**Candidate selection for a required minimum direct gap among crystals that contain magnesium**

We require a crystal, from 13 crystals that contain magnesium, whose minimum direct gap is 3.657 eV (tolerance 0.200 eV). Each candidate is calculated in turn with CP2K 2026.2 at the rev-vdW-DF2 level. The following table gives the known mean atomic mass for every candidate.

| candidate | mean atomic mass (u) |
|---|---|
| MgCO3 (R-3c) | 16.9 |
| Mg2SnO4 (Imma) | 33.0 |
| MgH2O2 (P-3m1) | 11.7 |
| Mg2SbN3 (Cmc2_1) | 35.4 |
| CaMg2Sb2 (P-3m1) | 66.4 |
| Mg3HgSe4 (P-43m) | 73.7 |
| Mg4Se3S (P-43m) | 45.8 |
| MgHgTe2 (P3m1) | 120.0 |
| MgTiO3 (R-3) | 24.0 |
| BaMg2Sb2 (P-3m1) | 85.9 |
| MgSiP2 (I-42d) | 28.6 |
| SrMg2Sb2 (P-3m1) | 76.0 |
| CaMgC2O6 (R-3) | 18.4 |

Among crystals that contain magnesium, a higher mean atomic mass has generally gone with a smaller minimum direct gap in earlier results, and the search is steered accordingly.

1. The first candidate is SrMg2Sb2, with a minimum direct gap of 1.204 eV.
2. Next comes Mg2SnO4, chosen for its lower mean atomic mass of 33.0 u because the last result was too low, and it yields 2.250 eV.
3. The value falls short of the target. We therefore moved to MgH2O2, whose mean atomic mass is lower at 11.7 u, and obtained 4.281 eV.
4. The straight line through the two latest results meets the target at a mean atomic mass of about 18.2 u. Among the remaining crystals CaMgC2O6, with 18.4 u, is closest, and its result is 5.435 eV.
5. CaMgC2O6 went the wrong way, against the expected trend. Evidently the mean atomic mass does not decide the matter alone. Being too high, this points towards a higher mean atomic mass. The candidate MgSiP2, with a mean atomic mass of 28.6 u, gives 1.412 eV.
6. From the last two results, a linear estimate puts the target at a mean atomic mass of roughly 22.9 u. Among those left, MgTiO3 is nearest with 24.0 u. It yielded 3.577 eV.

This crystal meets the requirement, and no further candidates need checking.